The question is which share of S replaced by O brings the effective electron mass of Zn2AlAgS4 (I-42m) to 0.311 mₑ, within 0.005 mₑ. Calculations with LMBJ in VASP 6.6.1 answer it. Structure relaxation used a different method: r2SCAN. The set of possible settings is limited to 0, 25, 50, 75 and 100 %.

At 50 %, the first result is 0.335 mₑ.
Too high. A probe at 0 % is needed to find the direction. It yields 0.284 mₑ.
A straight line through the last two results points to roughly 26 %. The next run uses 25 %, the nearest setting. It yields 0.309 mₑ.
This meets the target of 0.311 mₑ within the tolerance. The search stops after three runs.